**Finding the share of P replaced by Ge at which InP (wurtzite) has the desired lattice parameter c**

At what share of P replaced by Ge does the lattice parameter c of InP (wurtzite) reach 6.899 Å, within 0.008 Å? This is determined by calculations with PBE in VASP. Runs can be carried out at the following settings only: 0, 5.56, 12.5 and 25 %.

The search begins at 5.56 %, with a result of 6.920 Å. As the value is above the target and one run cannot show the direction, the next run is at 0 %. The result is 6.901 Å. This agrees with the target of 6.899 Å within the tolerance. The search stops.